**Screening crystals that contain silver by bulk modulus**

Which of 11 crystals that contain silver has a bulk modulus of 139.25 GPa, within 4.00 GPa? To answer this, we calculated the bulk modulus of the candidates one at a time, with PBEsol in VASP.

As a starting point, the formation energy of each candidate, obtained in earlier calculations, is given in the table below.

| candidate | formation energy (eV/atom) |
|---|---|
| NiAg3 (Cu3Au type) | 0.18 |
| Li4AgF5 (C2/m) | -2.51 |
| Ag3Pd (Cu3Au type) | -0.05 |
| Ag2SiO3 (Cmcm) | -1.42 |
| Na2Ag2TeSe (P4mm) | -0.55 |
| Cu3Ag3Sn2 (P-6m2) | 0.04 |
| TaAg3 (Cu3Au type) | 0.63 |
| AgAsS (Pnma) | -0.06 |
| AlInAg2Te4 (I-4) | -0.26 |
| Mg2AgAu (Heusler) | -0.45 |
| Li5AgI6 (P31m) | -1.20 |

The selection was guided by the trend seen earlier for crystals that contain silver, in which a higher formation energy mostly comes with a higher bulk modulus.

The first candidate was Ag2SiO3, whose bulk modulus came out as 72.58 GPa. With the value below the target, we moved to AgAsS, whose formation energy of -0.06 eV/atom is higher, and found 57.94 GPa. The value for AgAsS went the wrong way, contrary to the rule we had assumed, so other influences besides the formation energy must play a part. We kept searching. With the value below the target, we moved to TaAg3, whose formation energy of 0.63 eV/atom is higher, and found 145.87 GPa. Since the value lay above the target, the next candidate was Cu3Ag3Sn2, which has a lower formation energy of 0.04 eV/atom, and its calculation returned 110.80 GPa. Following a straight line through the previous two results, we looked for a formation energy near 0.52 eV/atom. The best match left was NiAg3, with 0.18 eV/atom, and it gave 137.42 GPa. The search therefore stopped with this crystal as the one being looked for.